The question is at which biaxial strain in the (100) plane the density of NbWMoS6 (Cm) reaches 6.306 g/cm³, to within 0.008 g/cm³. We answer it by calculation with GFN1-xTB in tblite. It is worth stating the constraint explicitly: the only settings available for runs are -1, 0, +1 and +2 %.

The first run, at +2 %, gives 6.151 g/cm³. The value so far is too low. Since stretching a crystal usually lowers its density, the next setting should lie on the side this indicates, and so we take +1 %, which gives 6.199 g/cm³. From a linear estimate based on the last two runs, the target should lie near -1.2 %. The run at -1 %, as close as the settings allow, gives 6.307 g/cm³. With this the target of 6.306 g/cm³ is reached within the tolerance, and the search ends after three runs.

Set out in sequence, the runs just described are as follows.

| strain (%) | density (g/cm³) |
|---|---|
| 2 | 6.151 |
| 1 | 6.199 |
| -1 | 6.307 |